**Searching crystals of space group P1 that contain chlorine for a target density**

Can one of 10 crystals of space group P1 that contain chlorine reach a density of 4.6 g/cm³? A match within 0.1 g/cm³ counts. We test candidates one after another with PBE+D3(BJ), run in VASP. One property is known from the start: the mean atomic mass. The table lists it for every candidate.

```
candidate   mean atomic mass (u)
ZrHfBr6Cl2                  82.0
ZrHfBr3Cl5                  68.7
SbI3Cl5F3                   61.4
ZrHfBr2Cl6                  64.2
Zr2Br7Cl                    77.7
Zr2Br5Cl3                   68.8
SbI3Cl3F5                   58.7
Ti2Br3Cl5                   51.3
YTaBr5Cl3                   77.6
ZrHfBr7Cl                   86.4
```

The choice follows a trend seen in earlier results for crystals of space group P1 that contain chlorine. In these crystals, the density mostly rises with the mean atomic mass. A higher mean atomic mass usually means a higher density. SbI3Cl5F3 comes first. It gives 3.4 g/cm³. To bring the value up, we need a higher mean atomic mass. ZrHfBr7Cl has 86.4 u and gives 4.5 g/cm³. ZrHfBr7Cl hits the mark at 4.5 g/cm³. It took two runs to get there.